This part of the data set asks at which strain along [010] under uniaxial stress the volume per atom of HfO2 (Pca2_1) reaches 11.03 Å³, within 0.01 Å³. The answer comes from calculations with PET-MAD-S 1.6 in UPET. Calculations exist at -2.4, -1.6, -0.8 and 0 %. Settings in between were not run.

The search starts at 0 %, where the result is 11.14 Å³. At this point the value is too high. The search continues on the side given by the fact that stretching a crystal usually gives it more volume, which leads to -0.8 % and a result of 11.11 Å³.

The last two runs define a straight line that meets the target at about -2.93 %. The nearest setting available is -2.4 %, where the calculation gives 11.03 Å³. This meets the target of 11.03 Å³ within the tolerance. The search took three runs in total.

The runs described above are summarised in the table below, in the order in which they were performed.

```
strain (%)  volume per atom (Å³)
0                          11.14
-0.8                       11.11
-2.4                       11.03
```